The band gap of WMoTe4 (single layer) and the biaxial strain in its plane that delivers it

We set out to find which biaxial strain in its plane gives WMoTe4 (single layer) a band gap of 1.01 eV, within 0.01 eV, by calculating with PBEsol in VASP. Only certain settings are open to the calculations here, namely 0, +0.5, +1 and +2 %.

At 0 %, the starting point, the result is 1.17 eV. The search began at an extreme setting, and the result came out too high. That leaves settings on one side only. Trying +1 % next gives 1.10 eV. A straight line through the last two runs reaches the target at about +2.29 %. The nearest available setting is +2 %, which gives 1.01 eV. This falls within the tolerance of the target, and the search ends after three runs.